We want a crystal with a longitudinal speed of sound of 3.87 km/s, give or take 0.10 km/s, from a set of 9 crystals that contain tin. Each candidate gets its own PET-MAD-S 1.6 calculation in UPET 0.3.1.

For reference, the table below gives the volume per atom of the candidates, taken from earlier calculations.

<table>
<tr><th>candidate</th><th>volume per atom (Å³)</th></tr>
<tr><td>Pt7Sn (Fm-3m)</td><td>15.84</td></tr>
<tr><td>SiGe4SnN8 (I-4)</td><td>11.58</td></tr>
<tr><td>NaSn3 (Cu3Au type)</td><td>26.08</td></tr>
<tr><td>Hg2Sn2Te3Se (C2/m)</td><td>29.22</td></tr>
<tr><td>SnBi2Se4 (Cmme)</td><td>29.28</td></tr>
<tr><td>Sn3SeS2 (P-3m1)</td><td>25.60</td></tr>
<tr><td>Si6GeSn (Cm)</td><td>22.11</td></tr>
<tr><td>GeSnS2 (P4/mmm)</td><td>22.45</td></tr>
<tr><td>LiAlPtSn (F-43m)</td><td>16.08</td></tr>
</table>

Among crystals that contain tin, a larger volume per atom has mostly gone with a lower longitudinal speed of sound in earlier results. That guides the choice here.

First up is LiAlPtSn, with a longitudinal speed of sound of 3.58 km/s. Since the result is too low, we turn to Pt7Sn, which has a smaller volume per atom (15.84 Å³). It gives 3.90 km/s. That matches 3.87 km/s within the tolerance, so this is our crystal.